Target: an elastic constant C44 of 83.1 GPa (within 6.0 GPa) among 11 crystals that contain nitrogen. Candidates are calculated one at a time with MACE-MPA-0 using MACE 0.3.16.

The table lists the formation energy of every candidate, taken from earlier calculations.

```
candidate  structure  formation energy (eV/atom)
In6As3P2N       P3m1                       -0.10
Hf3Ge3N8         P-6                       -0.77
NbMo3C2N2       P3m1                       -0.29
Y2ScGaN4         R3m                       -1.29
Hf3CN2         P-3m1                       -1.59
TaV2N3         P-6m2                       -0.96
TaNb4VN6         P-6                       -0.92
TiMo3N4        P-3m1                       -0.71
In6As3P2N       P31m                       -0.14
Ta2VN3            P3                       -0.97
TaV4CN4         P3m1                       -0.79
```

Within crystals that contain nitrogen, earlier data link a higher formation energy with a lower elastic constant C44 in most cases. This guides the choice, and the rule is not applied beyond crystals that contain nitrogen.

The first candidate is TaV2N3, with an elastic constant C44 of 59.6 GPa.

This is too low, so a crystal with a lower formation energy is next: Ta2VN3, with -0.97 eV/atom. It gives 86.5 GPa.

The value lies within the tolerance, so this crystal is the answer to the search.